This section determines, by PBE calculations in VASP, the strain along [100] under uniaxial stress for which the mean nearest-neighbour distance of HfTi3Si4 (P2_1/m) is 2.503 Å, within 0.001 Å. No settings other than -2.25, -1.5, -0.75 and 0 % are accessible to calculation.

A first calculation at 0 % gives a value of 2.513 Å.

At this stage the result was too high. It is known that stretching a crystal usually moves its atoms apart. Accordingly, the search moved to -0.75 %, where the calculated value was 2.509 Å.

The next run continues in the same direction, to -1.5 %, as the last step did not go far enough. It gives 2.503 Å.

This satisfies the tolerance. In total the search comprised three runs.